Target: a minimum direct gap of 3.75 eV for ScInO3 (P3m1), within 0.01 eV, set by biaxial strain in the (11-20) plane. Runs use HSE06 in VASP 6.6.1. The structures used here are those relaxed with r2SCAN. The choice of setting is restricted to -2.4, -1.2, 0, +1.2 and +2.4 %.

Starting at 0 % gives 3.64 eV. Too low. One run gives no direction, so a second is made at +2.4 %: 3.47 eV. A straight line through the last two runs reaches the target at about -1.6 %. The nearest available setting, -1.2 %, gives 3.70 eV. A linear estimate from the last two runs puts the target near -2.0 %. The closest setting available is -2.4 %, which gives 3.75 eV. The target 3.75 eV is met within the tolerance, which ends the search after four runs.